Using VASP at the PBEsol level, we search for the biaxial strain in the (001) plane that brings the strain normal to the plane of PtRu (P4/mmm) to -1.556 % within 0.200 %. Runs are available at -1.6, -0.8, +0.8 and +1.6 % and at no intermediate values.

Starting from -0.8 %, the result is 0.830 %.

The value so far is too high. Since a crystal that is stretched in a plane usually gets thinner across it, the next run uses +1.6 % and gives -1.614 %.

This value is within the tolerance, and the search stops here after two runs.